The biaxial strain in the (100) plane at which the strain normal to the plane of AlGaInP3 (Cm) reaches 0.6 %, within 0.1 %, was determined from GFN1-xTB calculations performed with tblite 0.8.0. The available settings are restricted to -1.6, -0.8, +0.8 and +1.6 %.

At −1.6 %, a value of 1.2 % was obtained. The value obtained so far was too high. Since a crystal that is stretched in a plane usually gets thinner across it, the search moved to +0.8 %, which gave −0.6 %. A straight line through the last two runs reaches the target at about −0.80 %. The nearest available setting, −0.8 %, gave 0.6 %. Agreement within the tolerance was thereby reached after three runs, and the search was ended.

For reference, the runs discussed above are tabulated below in the order in which they were made.

```
strain (%)  normal strain (%)
−1.6                      1.2
0.8                      −0.6
−0.8                      0.6
```